Which of these 13 crystals that contain gallium has a maximum zone-centre phonon frequency without LO shift of 347.2 cm⁻¹, within 20.0 cm⁻¹? The maximum zone-centre phonon frequency without LO shift is calculated for one candidate at a time with PBE in VASP.

The mean atomic mass of each candidate is known in advance and listed here.

```
candidate      structure  mean atomic mass (u)
YSc3GaN5             R3m                  36.4
Ga2Au             P4/mmm                 112.1
GaCuS2             I-42d                  49.3
GaFe3         Cu3Au type                  59.3
YSc2GaN4          P4/mmm                  38.1
Ga2In3As4P          Imm2                  81.5
Ga2Pb        cubic Laves                 115.5
ScAl2GaN4             Pm                  28.1
Ga2AuPd          Heusler                 110.7
Al2GaInP4          P-42m                  45.3
Ga2Ag             P4/mmm                  82.4
Al3Ga2Sb4As         Imm2                  78.2
MnGaFePt           F-43m                  93.9
```

Earlier results for crystals that contain gallium show that those with a higher mean atomic mass mostly have a lower maximum zone-centre phonon frequency without LO shift. We use this to choose the next candidate.

The search opens with GaFe3, whose maximum zone-centre phonon frequency without LO shift is 284.7 cm⁻¹.

That is too low, so next is a crystal with a lower mean atomic mass. This is GaCuS2, at 49.3 u, and it gives 336.9 cm⁻¹.

That fits the target of 347.2 cm⁻¹. The crystal is found after two runs.